Screening crystals that contain cadmium by formation energy

This entry follows a search among 13 crystals that contain cadmium for a formation energy of -0.367 eV/atom, to within 0.080 eV/atom. Each candidate was calculated in turn with PBEsol in the unnamed plane-wave code.

The mean nearest-neighbour distance of each candidate is known from earlier calculations and listed below.

```
candidate    structure  mean nearest-neighbour distance (Å)
Ce2CdSnO6           R3                                 2.25
Cd4SeS3           P3m1                                 2.53
ZnCdSi2As4         I-4                                 2.40
Mg2CdSeS2       Cmc2_1                                 2.48
K4CdP2            R-3m                                 2.89
ZnCd5Se6            C2                                 2.60
MgCd4Te3Se2        R3m                                 2.69
Ba2CdAs2        Cmc2_1                                 2.93
CdHg4Te4Se         R3m                                 2.77
CaZnCd2O4         P3m1                                 2.10
Mg2CdO3         P2_1/m                                 2.13
Ti12TlCd2Sn      P-6m2                                 2.88
Zn5CdTe5O         P3m1                                 2.48
```

The choice is guided by earlier results for crystals that contain cadmium. In these, crystals with a larger mean nearest-neighbour distance mostly also have a higher formation energy.

1. First in line is Ce2CdSnO6. Its formation energy is -2.367 eV/atom.
2. Below the target, so the search turns to a larger mean nearest-neighbour distance. For K4CdP2, with a mean nearest-neighbour distance of 2.89 Å, the result is -0.338 eV/atom.

This crystal is the one we were looking for, so the search stops here.